# Finding the pressure at which GeSnO2 (Cmc2_1) reaches a target density

To answer at which pressure the density of GeSnO2 (Cmc2_1) reaches 6.05 g/cm³ within 0.03 g/cm³, runs with optB88-vdW in SIESTA 5.4.2 are carried out. Only the settings 0, 1.5, 3 and 4.5 GPa were available for the runs.

Starting at 1.5 GPa, the calculation gives 5.71 g/cm³. It is known that pressure raises the density. With the present value too low, the next run therefore uses 4.5 GPa, which yields 6.07 g/cm³. The tolerance is satisfied at this point, which concludes the search. Exactly 6.05 g/cm³ would follow, by interpolation between the runs, at about 4.33 GPa.